This section looks for a shear modulus of 61.75 GPa, within 3.00 GPa, among 13 crystals that contain germanium. We compute the shear modulus of each candidate separately, with SevenNet-0 in SevenNet.

The following table lists the formation energy of the candidates. All values come from earlier calculations.

```
candidate,formation energy (eV/atom)
ZrHfGe2O8 (Pm),-2.474
Hf3Co3Si2Ge (P-62m),-0.763
Pd3PtGe4 (Pm),-0.474
Ta2Si3Ge (C2),-0.403
MgGeN2 (R-3m),-0.381
BaIn2AuGe (I4mm),-0.500
InAg2Ge (P4/mmm),0.100
HfTiSiGeO8 (I-4m2),-2.682
GeSn3TeS7 (R3m),-0.307
Mn3ZnGe2 (P6/mmm),-0.029
MgGeSnO5 (Amm2),-1.899
Hf2SiGeO8 (P-1),-2.768
Ni6Pt2Si7Ge (Pm),-0.524
```

The choice follows a trend seen in earlier results for crystals that contain germanium. Those with a higher formation energy mostly have a lower shear modulus. First comes Ni6Pt2Si7Ge. Its result is 37.08 GPa. The value falls short of the target. A lower formation energy is called for. MgGeSnO5 has -1.899 eV/atom and gives 60.65 GPa. This is the crystal that was looked for. The search took two runs.